At which share of Se replaced by Te does the volume per atom of Ta2Se3S (P3m1) reach 23.58 Å³, within 0.20 Å³? We answer this with PBE+D3(BJ) calculations in GPAW 26.7.0. The calculations cover only the settings 0, 33.3, 66.7 and 100 %.

The first run, at 33.3 %, gives 21.38 Å³.
We are below the target but cannot yet tell which way to move, so we calculate at 0 % as well. This gives 20.28 Å³.
From a linear estimate through the last two points, the target lies at about 100 %. At 100 %, the closest available setting, the calculation gives 23.57 Å³.
With this value inside the tolerance, the search stops. It takes three runs in all.